### Picking a crystal by its maximum atomic spin moment: a look at crystals that contain gallium

Out of 9 crystals that contain gallium, which one comes to a maximum atomic spin moment of 1.482 μB, within 0.060 μB? We check the candidates one after another with PBE in GPAW.

The table below collects the density of states near the Fermi level of each candidate, taken from earlier calculations.

| candidate | DOS within 0.2 eV of the Fermi level (states/eV per atom) |
|---|---|
| MnGa2Mo (P2_1/m) | 0.58 |
| GaTlCo4Re2 (R-3m) | 0.96 |
| MnGaNiSn (F-43m) | 0.49 |
| GaFe3Bi (R-3m) | 0.59 |
| Cr3Ga2Fe3C2 (P-4m2) | 0.79 |
| Mn6GaGe (P4/mmm) | 1.17 |
| GaFe6Pt (P4/mmm) | 0.87 |
| Cr6GaBi (P-6m2) | 1.11 |
| Ga2Co3Sn2 (Cm) | 0.89 |

Among crystals that contain gallium, a higher density of states near the Fermi level has mostly gone together with a smaller maximum atomic spin moment in earlier results. That helps decide which candidate to try. First up is GaFe3Bi, and its maximum atomic spin moment is 2.182 μB. The result is above the target, so we turn to a crystal with a higher density of states near the Fermi level, namely Cr3Ga2Fe3C2 (0.79 states/eV per atom), which gives 1.505 μB. This is the crystal we were looking for.